The electron affinity of SrCaPCl (P4/mmm) was to be brought to 2.58 eV, within 0.01 eV, by choosing the thickness of a film with (110) faces. Each run used PBEsol in Quantum ESPRESSO. Runs were possible only at 6.1, 9.1, 12.1 and 15.2 Å.

The first run, at 12.1 Å, gave 2.81 eV. Too high, but one point did not fix the direction. A second run at 15.2 Å gave 2.85 eV. The direction was wrong, so the search turned to 9.1 Å, which gave 2.71 eV. The last step went the right way but not far enough, so the next run was at 6.1 Å. It gave 2.58 eV. The result fell inside the tolerance, so no further runs were made. The search took four runs.